## ScIn3O6 (R3): the mean nearest-neighbour distance as a function of the share of In replaced by Al

The task is to determine the share of In replaced by Al that brings the mean nearest-neighbour distance of ScIn3O6 (R3) to 1.991 Å ± 0.007 Å, by calculations with MACE-MPA-0 in MACE 0.3.16. Results can be obtained at 0, 33.3, 50, 83.3 and 100 %, but not at intermediate settings.

Starting at 50 %, the calculation returns 1.971 Å.

A second point is needed, as the first is too low and says nothing about the trend. At 83.3 % the value is 1.919 Å.

By a linear estimate from the two most recent runs, the target lies at about 37 %. At 33.3 %, the nearest available setting, the result is 2.006 Å.

The search ends without a match. Settings 33.3 % and 50 % are neighbours, and their results bracket the target of 1.991 Å. Neither is within the tolerance. The nearest result is 2.006 Å, from 33.3 %. Linear interpolation places the target at about 40 %.